Calculations with PBEsol in Quantum ESPRESSO are used to find the biaxial strain in the (001) plane at which Zn2SeS (P-4m2) attains a band gap of 1.48 eV, to within 0.01 eV. Runs can be carried out at 0, +0.75, +1.5 and +2.25 %, and at no other setting.

A first calculation at +0.75 % yields 1.55 eV. To learn which way to move from a value above the target, a second calculation is carried out at +2.25 %. It gives 1.44 eV. By a linear estimate through the last two points, the target lies at about +1.70 %. The next run therefore uses +1.5 % and gives 1.50 eV. No setting in the available range achieves the target of 1.48 eV within the tolerance. The results for +1.5 % and +2.25 %, which are neighbours, lie on either side of it. The nearer of the two is +1.5 %, at 1.50 eV, and a straight line through both results crosses the target at approximately +1.75 %.